Finding a crystal with a set volume per atom among crystals of two elements

Target: a volume per atom of 16.884 Å³, with a tolerance of 0.600 Å³. Candidates: 11 crystals of two elements. Each is calculated in turn with PET-OMAD-S in UPET. The mean atomic mass of each candidate is already known and listed below:

| candidate | structure | mean atomic mass (u) |
|---|---|---|
| IrSn2 | fluorite | 143.21 |
| NbW | Cmme | 138.37 |
| MoP | rock salt | 63.46 |
| SbP | R3m | 76.37 |
| CaPd2 | cubic Laves | 84.31 |
| LaTl3 | Cu3Au type | 188.01 |
| ScN | P6_3/mmc | 29.48 |
| FeSi2 | fluorite | 37.34 |
| AgRu | R-3m | 104.47 |
| CdTe | P6_222 | 120.00 |
| PtRu3 | Cu3Au type | 124.57 |

Earlier results for crystals of two elements point to a trend. A higher mean atomic mass mostly comes with a larger volume per atom, so we pick candidates accordingly. First up is PtRu3, which gives 13.705 Å³. Because the result is too low, NbW is calculated next. Its mean atomic mass of 138.37 u is higher, and it yields 16.559 Å³. This is the crystal we were looking for, so the search ends here.